We search 12 crystals that contain magnesium for one with a mean nearest-neighbour distance of 2.54 Å, within 0.04 Å. Each candidate is calculated in turn with PET-OMat-S+D3(BJ) in UPET. The mean atomic mass is already known for every candidate and is listed below.

| candidate | mean atomic mass (u) |
|---|---|
| MgZnO2 (R3m) | 30.4 |
| LiMg6InO8 (P4/mmm) | 24.7 |
| Mg4Zn4Te7Se (Pm) | 83.2 |
| BaMg2P2 (P-3m1) | 49.6 |
| MgSnAs2 (I-42d) | 73.2 |
| Mg2PbI3Br3 (Pm) | 97.4 |
| Mg2TeS (P3m1) | 52.1 |
| MgCdTe2 (P3m1) | 98.0 |
| MgI2 (P6_3mc) | 92.7 |
| MgZn5O6 (P3m1) | 37.3 |
| MgO (rock salt) | 20.2 |
| Mg3PbSe4 (P-43m) | 74.5 |

For crystals that contain magnesium, earlier results suggest that the mean atomic mass and the mean nearest-neighbour distance tend to rise together. That helps in choosing which candidate to try.

First we calculate MgCdTe2 and obtain 2.79 Å. Too high, so we pick a lower mean atomic mass. For Mg3PbSe4, with 74.5 u, we get 2.63 Å. A straight line through the last two points reaches the target at a mean atomic mass near 61.3 u. The best match left is Mg2TeS, with a mean atomic mass of 52.1 u, which gives 2.52 Å. So this is the crystal that matches the target of 2.54 Å, and the search ends.